Finding the biaxial strain in the (001) plane that gives BaSrCa2Ti4O12 (I4/mmm) the wanted density

The aim here is to find the biaxial strain in the (001) plane at which the density of BaSrCa2Ti4O12 (I4/mmm) reaches 4.623 g/cm³, within 0.009 g/cm³. The calculations use CHGNet 0.3.0 in the chgnet package. The settings available for the runs were 0, +1, +2 and +3 %, and no others.

The search begins at 0 %, with a result of 4.677 g/cm³.

The value so far is too high. Since stretching a crystal usually lowers its density, the next setting should lie on the side that corrects this, so we try +2 %, which gives 4.557 g/cm³.

Drawing a straight line through the last two results, we expect the target at about +0.9 %. The nearest setting we can use is +1 %. It gives 4.619 g/cm³.

With this result inside the tolerance, we can stop the search.